## Search for the share of Gd replaced by La that yields a target volume per atom in GdPtBi (half-Heusler)

A target volume per atom of 24.96 Å³ for GdPtBi (half-Heusler), within 0.10 Å³, is approached by varying the share of Gd replaced by La, with each run computed using SevenNet-0+D3(BJ) in SevenNet. Runs could be performed at 0, 25, 50, 75 and 100 % only.

An initial run at 25 % yields 25.55 Å³. A value above the target is obtained, so a second point is required to establish the trend. At 75 %, 26.62 Å³ results. As the value moved away from the target, the search is turned around, and the next run at 0 % yields 25.01 Å³. The tolerance is therefore satisfied, and the search was completed after three runs.